# Films that contain zinc: finding a crystal by its surface energy

Task: pick out, from 11 films that contain zinc, one with a surface energy of 1.55 J/m² (within 0.05 J/m²). The surface energy comes from r2SCAN+rVV10 runs in the unnamed code, one crystal per run.

Each candidate's mean nearest-neighbour distance is already known from earlier work. Here they are.

```json
[
  {"candidate": "ZrZnN2(11-20)", "crystal structure": "P3m1", "film": "4.9 Å", "mean nearest-neighbour distance (Å)": 1.930},
  {"candidate": "LaZnPO(100)", "crystal structure": "P4/nmm", "film": "8.0 Å", "mean nearest-neighbour distance (Å)": 2.323},
  {"candidate": "Zn2AsBr(11-20)", "crystal structure": "R3m", "film": "6.1 Å", "mean nearest-neighbour distance (Å)": 2.377},
  {"candidate": "HgZnTe2(110)", "crystal structure": "I-42d", "film": "6.7 Å", "mean nearest-neighbour distance (Å)": 2.635},
  {"candidate": "ZnGeO3(001)", "crystal structure": "Pnma", "film": "10.0 Å", "mean nearest-neighbour distance (Å)": 1.895},
  {"candidate": "Mg2ZnHgO4(010)", "crystal structure": "Amm2", "film": "12.0 Å", "mean nearest-neighbour distance (Å)": 1.963},
  {"candidate": "MgZnO2(11-20)", "crystal structure": "R3m", "film": "8.1 Å", "mean nearest-neighbour distance (Å)": 1.914},
  {"candidate": "MgZn2Te3(11-20)", "crystal structure": "P3m1", "film": "6.7 Å", "mean nearest-neighbour distance (Å)": 2.619},
  {"candidate": "Y2ZnNiO6(11-20)", "crystal structure": "R-3", "film": "8.1 Å", "mean nearest-neighbour distance (Å)": 1.936},
  {"candidate": "ZnSnAsP(010)", "crystal structure": "Cc", "film": "4.1 Å", "mean nearest-neighbour distance (Å)": 2.384},
  {"candidate": "MgZn3O4(11-20)", "crystal structure": "P3m1", "film": "4.9 Å", "mean nearest-neighbour distance (Å)": 1.895}
]
```

We use a rule from earlier results for films that contain zinc. A larger mean nearest-neighbour distance usually comes with a lower surface energy. This guides the choice. We begin with ZnSnAsP(010). It gives 0.72 J/m². A smaller mean nearest-neighbour distance should bring the value up. So we try ZrZnN2(11-20), at 1.930 Å. The result is 1.92 J/m². Too high. The next candidate should have a larger mean nearest-neighbour distance. We take Y2ZnNiO6(11-20) (1.936 Å), which gives 1.58 J/m². This is the crystal we were looking for.